**YScO3 (R-3c): matching a target volume per atom by adjusting the pressure**

We want to find the pressure that brings the volume per atom of YScO3 (R-3c) to 13.274 Å³, give or take 0.050 Å³, using PBE in VASP. Runs can be done at 0, 2.5, 5 and 10 GPa, but not at any setting in between or beyond.

The search begins at 0 GPa, with a result of 14.326 Å³. So far the value is too high. Since pressure lowers the volume per atom, the next setting to try is 2.5 GPa, which gives 14.018 Å³. A straight line through the last two runs reaches the target at about 8.5 GPa. The nearest available setting is 10 GPa, which gives 13.255 Å³. That meets the target of 13.274 Å³. The search is complete after three runs.